## Strain along [001] under uniaxial stress and the transverse strain of CoPt3 (Cu3Au type)

Calculations with PBEsol in GPAW 26.7.0 show at which strain along [001] under uniaxial stress the transverse strain of CoPt3 (Cu3Au type) comes to 0.347 %, within 0.040 %. We can compute results at -1, -0.5, +0.5 and +1 %, and at no other setting.

First, a run at −0.5 %. It gives 0.184 %. The current result is too low. Because a crystal that is stretched in one direction usually shrinks across it, the search turned to −1 %, which gave 0.374 %. The result lies within the tolerance. No further runs are needed. An interpolation between the runs gives about −0.929 % for exactly 0.347 %.